The aim is to find the strain along [100] under uniaxial stress that brings the uniaxial stress of Si5GeN8 (Pm) to −3.596 GPa, with a tolerance of 0.400 GPa. Runs were done with GFN1-xTB in tblite 0.8.0. It should be kept in mind that calculations are possible at -2, -1, +1 and +2 % and at no other settings.

At +2 %, a value of 4.088 GPa is obtained. The value so far is too high. Since more stretching needs more tensile stress, the next run uses +1 %, which gives 2.017 GPa. A linear estimate from the last two runs puts the target at about −1.7 %. The closest setting available, −2 %, was used and gives −3.863 GPa. With this, the tolerance is satisfied and the search was stopped.